YMgAuPb (F-43m): adjusting biaxial strain in the (001) plane to obtain a required mean nearest-neighbour distance

The aim is to find the biaxial strain in the (001) plane at which YMgAuPb (F-43m) attains a mean nearest-neighbour distance of 3.094 Å (tolerance 0.001 Å). Calculations with AM05 in VASP are used to answer this. The admissible settings are limited to -1, 0, +1 and +2 %.

A first calculation is made at 0 %, with the result 3.088 Å. At this stage the result is too low. It is known that stretching a crystal usually moves its atoms apart. The search therefore moves to +2 %, where the value is 3.106 Å.

A straight line through the last two runs reaches the target at about +0.7 %. The nearest available setting, +1 %, gives 3.094 Å. This lies within the tolerance, and the search ends here.